### A crystal of required density, sought among crystals that contain boron

Among 11 crystals that contain boron, one is sought whose density lies within 0.10 g/cm³ of 3.93 g/cm³. The density is obtained candidate by candidate from PBE calculations in VASP 6.6.1. The known mean atomic masses of the candidates are as follows.

\begin{tabular}{lrr}
\hline
candidate & structure & mean atomic mass (u) \\
\hline
MgB & P4/mmm & 18 \\
BP & P6\_222 & 21 \\
AlB3P4 & P-4m2 & 23 \\
Hf3B2 & Pm-3m & 111 \\
CsB2P3 & P-3m1 & 41 \\
AlB2As3 & P-3m1 & 46 \\
Ga2BAs3 & P6\_3/mmc & 63 \\
B3C & R-3m & 11 \\
ZrB & rock salt & 51 \\
Si3B2 & P6/mmm & 21 \\
Na2B5 & P-1 & 14 \\
\hline
\end{tabular}

In earlier results for crystals that contain boron, those with a higher mean atomic mass have mostly shown a higher density. The search makes use of this.

Starting with AlB2As3, one obtains 5.09 g/cm³. The result exceeds the target. The next candidate is therefore CsB2P3, whose mean atomic mass is lower at 41 u, and it yields 3.97 g/cm³. With the target of 3.93 g/cm³ met within the tolerance, the search ends here, after two runs, with this crystal.